The task is to find the pressure at which KNbCu2Se4 (Ama2) has a lattice parameter a of 7.51 Å, within 0.03 Å. Calculations with PBE in Quantum ESPRESSO provide the answer. Only the settings 0, 1, 2 and 4 GPa are available for runs.

Run one uses 0 GPa and returns 7.81 Å. The current value is too high. From physics we know that pressure usually shortens the lattice parameters, so 1 GPa is the sensible next choice. It yields 7.67 Å.

A linear estimate from the last two runs points to about 2.1 GPa. You take the closest setting, 2 GPa, and get 7.57 Å. The value moved toward the target but did not reach it. You continue to 4 GPa and get 7.40 Å. The target of 7.51 Å lies between the results for 2 GPa and 4 GPa, which are neighbours among the available settings. Neither result falls within the tolerance, so the search ends without a match. The closest is 2 GPa with 7.57 Å, and linear interpolation puts the target at about 2.7 GPa.